The task here is to find the pressure at which NbAl6W (P4/mmm) has a density of 6.46 g/cm³, allowing 0.03 g/cm³ either way. The calculations use rev-vdW-DF2 in CP2K 2026.2. I can only run the calculation at the following settings: 0, 4, 8, 12 and 16 GPa.

I start with a run at 8 GPa and obtain 6.19 g/cm³. My result is too low at this point. Since pressure raises the density, the next setting should be 16 GPa. It gives 6.47 g/cm³. With this I have reached 6.46 g/cm³ within the tolerance, after two runs in all.